Matching a set formation energy among crystals that contain selenium

The question is which of 14 crystals that contain selenium reaches a formation energy of −0.533 eV/atom, within 0.030 eV/atom. Candidates are calculated one after another using PBEsol in VASP. Known mean atomic mass of each candidate:

| candidate | mean atomic mass (u) |
|---|---|
| Cd4TeSeS2 (Pmm2) | 90.0 |
| CaZnCdSe3 (P3m1) | 75.8 |
| CdAg2SnSe2S2 (Aem2) | 83.6 |
| PdPtTe2Se2 (P3m1) | 119.1 |
| HgPb2Te2Se (P3m1) | 158.2 |
| ZnHg3Te3Se (P4/mmm) | 141.1 |
| Mg2Cd3SeS4 (Imm2) | 59.3 |
| ZrSnSe3 (R3m) | 89.4 |
| InSbTe2Se (Imm2) | 114.2 |
| K2SeI3Br3 (R3m) | 86.4 |
| Pd3Bi2Se2 (R-3m) | 127.9 |
| ZnPtSeO (R3m) | 88.9 |
| CaSe3C (R-3c) | 57.8 |
| Mg2ZnCdSeS3 (Amm2) | 50.2 |

The choice follows earlier results for crystals that contain selenium: those with a higher mean atomic mass mostly have a higher formation energy as well.

Starting with InSbTe2Se: −0.149 eV/atom.

The value lies above the target. A lower mean atomic mass is called for, and CaZnCdSe3, at 75.8 u, gives −0.917 eV/atom.

The last two results give a linear estimate of about 95.0 u for the mean atomic mass. Among the remaining crystals Cd4TeSeS2 is closest, at 90.0 u. It gives −0.521 eV/atom.

The search ends here, with this crystal as the answer.